For AlRu (CsCl type), the shear strain between [110] and [001] is sought at which the mean nearest-neighbour distance equals 2.543 Å to within 0.003 Å. The calculations employ PBE and were run in VASP 6.6.1. Runs are possible at 0, +1.5, +3 and +4.5 % and at no other settings.

The initial run was made at +3 % and produced 2.564 Å. This value is too high, and a single run does not show in which direction to proceed. A second run was therefore made at +1.5 %, giving 2.582 Å.

On a straight-line estimate through the last two results, the target lies at about +4.8 %. The next run was therefore made at +4.5 %, the nearest possible setting, and gave 2.545 Å. The tolerance is met, and the search is accordingly closed.